### Value of share of Pb replaced by Sr giving a required lattice parameter a for PbF2 (fluorite)

Sought: the share of Pb replaced by Sr at which PbF2 (fluorite) has a lattice parameter a of 5.799 Å, within 0.006 Å. Calculated with PBEsol in VASP 6.6.1. No settings other than 0, 25, 50, 75 and 100 % are available for runs.

Starting at 100 % gives 5.767 Å. Because the first run, at the end of the range, already came out too low, the search moves to the remaining side and continues with 50 %: 5.830 Å. By a straight line through the last two runs, the target lies near 75 %. At 75 %, the nearest available setting, the result is 5.799 Å. That is close enough to the target, so the search stops here.

All runs described above are listed below in the order in which they were made.

```
share replaced (%)  a (Å)
100                 5.767
50                  5.830
75                  5.799
```